The task is to find the share of Cs replaced by K at which CsF (rock salt) has a lattice parameter a of 5.77 Å, give or take 0.03 Å. We use r2SCAN in the unnamed code and try one setting after another. Only 0, 25, 50, 75 and 100 % are available as settings for the runs, and any answer must be chosen from among them.

Our first calculation, at 25 %, yields 5.89 Å. So far the result is too high. With only one point we do not know which way the setting should move, so a second run at 75 % follows, giving 5.56 Å. A straight line through the last two runs reaches the target at about 43 %. The nearest setting available is 50 %, and it gives 5.75 Å. The result lies within the tolerance, which means the search is finished. Reaching 5.77 Å took three runs.